This entry seeks the biaxial strain in the (0001) plane at which KCaCO3F (P-6m2) has a density of 2.75 g/cm³. A deviation of 0.01 g/cm³ is accepted. The runs use WC in SIESTA. Only the settings -3.6, -2.4, -1.2 and 0 % are available for runs.

A first calculation at 0 % yields 2.65 g/cm³.

It is known that stretching a crystal usually lowers its density. The value reached so far is too low. The next run therefore uses −2.4 %. Its result is 2.75 g/cm³.

The tolerance is met. The search is complete after two runs.